Using the biaxial strain in the (0001) plane to bring the mean nearest-neighbour distance of ScInO3 (R32) to a wanted value

Using SevenNet 0.13.0 and SevenNet-0, we search for the biaxial strain in the (0001) plane at which ScInO3 (R32) reaches a mean nearest-neighbour distance of 2.143 Å within 0.002 Å. Calculations are available only at the following settings: 0, +1, +2 and +3 %.

The first run, at 0 %, gives 2.121 Å. Physics tells us that stretching a crystal usually moves its atoms apart. With the current value too low, the search moves to +2 %, which gives 2.143 Å. Here the result meets the target within the tolerance, and the search is complete after two runs.